Finding the share of Ti replaced by Cd that sets the volume per atom of YTi2Si2 (P-3m1)

Worked exercise: using PET-OMat-S in UPET 0.3.1, determine the share of Ti replaced by Cd for which the volume per atom of YTi2Si2 (P-3m1) equals 20.88 Å³ to within 0.08 Å³. The calculations can be carried out only at the following settings: 0, 16.7, 50, 83.3 and 100 %.

The opening run is made at 16.7 %, and it returns 21.17 Å³. Since the result is too high and its trend is not yet known, a second calculation is carried out at 50 %, giving 21.47 Å³. The last step went the wrong way, so the next run is on the other side, at 0 %. It gives 20.86 Å³. The value is now close enough to 20.88 Å³, and no further runs are needed. Interpolated between the runs, the setting for exactly 20.88 Å³ comes out at about 1.1 %.